**A screen of crystals that contain indium for a chosen volume per atom**

We want to find which of 11 crystals that contain indium has a volume per atom of 28.48 Å³, within 0.60 Å³. We calculate the volume per atom for one candidate at a time with PBEsol in Quantum ESPRESSO 7.5.

Before the search, we collect the known mean atomic mass of every candidate in a table.

| candidate | structure | mean atomic mass (u) |
|---|---|---|
| AlGaIn2N4 | R3m | 48 |
| RbKInCuCl6 | F-43m | 52 |
| Ga7InP8 | P3m1 | 53 |
| LiInO2 | P6_3/mmc | 38 |
| KIn3 | Fm-3m | 96 |
| InAgSe2 | I-42d | 95 |
| BaInP | P6_3/mmc | 94 |
| Al4InSb2As3 | Cm | 69 |
| Ga2In4As3N3 | P3m1 | 72 |
| InCuAgSn | Pm | 101 |
| Li3InO2 | Cmme | 28 |

The choice follows a trend from earlier results. In crystals that contain indium, the volume per atom is mostly larger when the mean atomic mass is higher.

1. For the first candidate, RbKInCuCl6, we obtain 24.79 Å³.
2. With the result below the target, we turn to a higher mean atomic mass. The candidate Al4InSb2As3 has a mean atomic mass of 69 u and gives 26.29 Å³.
3. We fit a straight line to the last two results and obtain a mean atomic mass of about 94 u for the target. The closest remaining candidate, BaInP with 94 u, gives 28.59 Å³.

This matches 28.48 Å³ within the tolerance, so the search ends here after three runs.